The question was which of 12 crystals that contain oxygen had a band gap of 4.91 eV, within 0.20 eV. We calculated the band gap one candidate at a time, with GLLB-SC in GPAW 26.7.0. The structures we used had already been relaxed with PBE, a different method from the one used here.

We already had the mean atomic mass for each candidate, as the table below shows.

```
candidate   structure  mean atomic mass (u)
MgZnO2          P-4m2                 30.42
AlAgO2           R-3m                 41.71
Zn2CdO3          Imm2                 48.53
ZrTiO4       P2_12_12                 33.85
Ti3GeO8            C2                 28.69
MgCO3            R-3c                 16.86
Li16Sb2N8O        R-3                 17.87
KNO3              R3m                 20.22
TaNbO5         P2_1/m                 50.55
CaMoO4         I4_1/a                 33.34
GeSn3O8          Immm                 46.40
NaNbO3            R-3                 32.78
```

Earlier results for crystals that contain oxygen showed that those with a higher mean atomic mass mostly had a smaller band gap. We used that to guide the choice.

1. We picked CaMoO4 to start with, and it came out at 5.47 eV.
2. To bring the value down, the next pick had a higher mean atomic mass. It was ZrTiO4, whose mean atomic mass was 33.85 u, and the result was 4.83 eV.

So this crystal was the one, and the search ended.